We ask at which pressure the density of CaIrO3 (Cmcm) reaches 8.27 g/cm³, within 0.02 g/cm³. PBEsol calculations in the unnamed code answer this. Calculations are available only at -2, -1, 0, 0.3, 0.7, 1.5, 5 and 7.5 GPa.

At 0 GPa, the result is 8.37 g/cm³. The value so far is too high. Since pressure raises the density, the next run uses -1 GPa. It gives 8.32 g/cm³. A straight line through the last two runs reaches the target at about -2.00 GPa. The nearest available setting is -2 GPa. It gives 8.27 g/cm³. This value is close enough to 8.27 g/cm³. The search is complete after three runs.

A full list of the runs, in order, is given below.

| pressure (GPa) | density (g/cm³) |
|---|---|
| 0 | 8.37 |
| -1 | 8.32 |
| -2 | 8.27 |